At which thickness of a film with (110) faces does the density of states near the Fermi level of Al2RhIr (P4/mmm) equal 0.47 states/eV per atom, within 0.01 states/eV per atom? Calculations with LDA in GPAW settle it. All structures had first been relaxed with r2SCAN. Settings are fixed in advance. They are 4.2, 6.3, 8.4 and 10.5 Å, and runs are possible at these only.

At 10.5 Å, the first calculation gives 0.38 states/eV per atom. The first run used the setting at one end of the range. Its value was too low. Only settings on one side remain. The next run uses 8.4 Å. It gives 0.43 states/eV per atom. The value moved toward the target but stopped short. So the next run goes further, to 6.3 Å. The result is 0.47 states/eV per atom. This is within the tolerance. The search ends.